For TiNiGe (half-Heusler), the share of Ti replaced by Zr that brings the Debye temperature to 441.59 K within 3.00 K was sought through calculations with PBEsol in the unnamed code. The settings available for the runs are limited to 0, 25, 50, 75 and 100 %.

The first run, at 50 %, gave 464.78 K.

As the value was too high and the direction of change was not yet known, a second run was made at 25 %. It gave 479.26 K.

According to a straight line through the two latest results, the target lies at about 90 %. At 100 %, the nearest possible setting, 442.19 K was obtained.

The value agrees with the target of 441.59 K within the tolerance, and the search was therefore stopped after three runs.